Which of the aluminium-doped crystals has the wanted maximum gap near the Fermi level

Which of 12 aluminium-doped crystals has a maximum gap near the Fermi level of 3.981 eV, within 0.100 eV? The maximum gap near the Fermi level is calculated with PBEsol in the unnamed code, one candidate at a time.

Each candidate's distance to the site's neighbours is already known from past calculations. The table gathers them in one place.

```
candidate    crystal structure                      defect  mean distance to neighbours (Å)
ZnSiN2                   I-42d  Al-doped, cell of 32 atoms                             1.94
Ga2S3                     P6_1  Al-doped, cell of 30 atoms                             2.27
SiGe4SnN8                  I-4  Al-doped, cell of 28 atoms                             1.87
Zn4BeTe2Se3               Imm2  Al-doped, cell of 30 atoms                             2.56
Zn2PHO5                    P-1  Al-doped, cell of 36 atoms                             1.88
La2MgGeO6                  R-3  Al-doped, cell of 40 atoms                             1.90
ScN                zinc blende  Al-doped, cell of 32 atoms                             1.95
Si2Ge3SnN8                 R3m  Al-doped, cell of 28 atoms                             2.01
TiSiN2O                     Cc  Al-doped, cell of 30 atoms                             1.83
Si3Ge5Sn2                   C2  Al-doped, cell of 30 atoms                             2.47
Si3GeO8                     C2  Al-doped, cell of 48 atoms                             1.74
Si5GeN8                    I-4  Al-doped, cell of 56 atoms                             1.88
```

For aluminium-doped crystals, the distance to the site's neighbours and the maximum gap near the Fermi level tend to move in opposite directions. Earlier results show that a larger distance to the site's neighbours mostly means a smaller maximum gap near the Fermi level. The search follows that hint.

The first calculation is for Al-doped ScN. It yields 2.258 eV.

The result is too low. The next pick is Al-doped TiSiN2O, with a smaller distance to the site's neighbours of 1.83 Å. It returns 2.567 eV.

This is below the target. A candidate with a smaller distance to the site's neighbours should help, and Al-doped Si3GeO8 has one, at 1.74 Å. Its result is 4.585 eV.

The search ends here without a match. Judging by the results so far and the rule that guided the search, the wanted crystal should have a distance to the site's neighbours between 1.74 Å and 1.83 Å. None of the untried candidates falls in that range. The closest result came from Al-doped Si3GeO8, with 4.585 eV.